### Targeting a specified mean nearest-neighbour distance in LuAl2BiO6 (R3) through control of biaxial strain in the (0001) plane

The aim is to find the biaxial strain in the (0001) plane at which the mean nearest-neighbour distance of LuAl2BiO6 (R3) reaches 1.9882 Å, within 0.0030 Å. This is determined by a series of PBE calculations in VASP. Within this study, a crystal can be evaluated at -2.4, -1.2, 0, +1.2 and +2.4 % only.

The first run, at +1.2 %, gives 2.0008 Å. The result up to this point is too high. Given that stretching a crystal usually moves its atoms apart, the setting 0 % is examined next. It gives 1.9863 Å. The target of 1.9882 Å is thereby met within the tolerance, and the search stops here. Interpolating between the calculated points, the setting for exactly 1.9882 Å is estimated at about +0.16 %.